Searching crystals that contain tin for a target mean nearest-neighbour distance

Which of 10 crystals that contain tin has a mean nearest-neighbour distance of 2.8014 Å, within 0.0300 Å? The mean nearest-neighbour distance is calculated with PBEsol in VASP 6.6.1 for one candidate at a time. The mean atomic mass of each candidate is already known and is listed below.

```json
[
  {"candidate": "Na2ZnSnO4 (P1)", "mean atomic mass (u)": 36.76},
  {"candidate": "InCuSn (Amm2)", "mean atomic mass (u)": 99.03},
  {"candidate": "K2Sn2Se5 (C2/c)", "mean atomic mass (u)": 78.94},
  {"candidate": "Mn3Cu3Sn2 (P4mm)", "mean atomic mass (u)": 74.11},
  {"candidate": "Zr2NbSnO8 (P-4m2)", "mean atomic mass (u)": 43.50},
  {"candidate": "Au3Pd3Sn2 (P-6m2)", "mean atomic mass (u)": 143.45},
  {"candidate": "BeSnP2 (I-42d)", "mean atomic mass (u)": 47.42},
  {"candidate": "CdSnSeS (P4/mmm)", "mean atomic mass (u)": 85.54},
  {"candidate": "CsSnF3 (R3c)", "mean atomic mass (u)": 61.72},
  {"candidate": "Ge3SnSe4 (Pm)", "mean atomic mass (u)": 81.56}
]
```

Among crystals that contain tin, a higher mean atomic mass has mostly gone together with a larger mean nearest-neighbour distance in earlier results, and the choice of candidates follows this trend.

BeSnP2 is taken first, with a result of 2.2602 Å. Too low a result calls for a higher mean atomic mass. The choice falls on InCuSn, whose mean atomic mass is 99.03 u, and it gives 2.8201 Å. It is thus the crystal that was looked for.